Searching among crystals that contain nitrogen for a target minimum direct gap

We search among 10 crystals that contain nitrogen for a crystal with a minimum direct gap of 2.85 eV, within 0.09 eV. We calculate the minimum direct gap for one candidate at a time with mBJ in VASP. The crystal structures come from a prior relaxation with r2SCAN. All candidates come with a known mean atomic mass, given in the following table.

| candidate | mean atomic mass (u) |
|---|---|
| Sc2Al3InN6 (P-3m1) | 30.81 |
| ScGa3N4 (Pm) | 38.77 |
| AlBN2 (P3m1) | 16.45 |
| YScB4N6 (Cm) | 21.76 |
| Sc2InBN4 (P3m1) | 33.95 |
| YScIn2N4 (Cm) | 52.44 |
| Y2AlN3 (C2/m) | 41.14 |
| ScAlBN3 (P3m1) | 20.79 |
| AlIn2N3 (C2/m) | 49.77 |
| Sc3Al2InN6 (Pmm2) | 32.31 |

The choice of candidates follows a trend seen in earlier results for crystals that contain nitrogen. In these, a higher mean atomic mass usually comes with a smaller minimum direct gap. Our first calculation, for YScB4N6, gives 3.03 eV. This is too high, so we turn to a crystal with a higher mean atomic mass: Sc2Al3InN6, with a mean atomic mass of 30.81 u, gives 2.86 eV. The calculation for Sc2Al3InN6 gives 2.86 eV and thus meets the target.